Looking for the biaxial strain in the (100) plane that gives ZrHfTi2N4 (Pmmm) the wanted strain normal to the plane

Task: tune the biaxial strain in the (100) plane until ZrHfTi2N4 (Pmmm) has a strain normal to the plane of −1.35 %, within 0.10 %. All runs are PBEsol in VASP. The available settings are limited to -2.4, -1.2, +1.2 and +2.4 %, and the answer must be sought among these.

Run 1 at −1.2 % gives 0.75 %. With the value too high and knowing that a crystal that is stretched in a plane usually gets thinner across it, we step over to +1.2 %. That run gives −0.72 %. The linear estimate says about +2.2 %. We ran the nearest available setting, +2.4 %, and got −1.42 %. This falls within the tolerance of the target, and the search ends after three runs.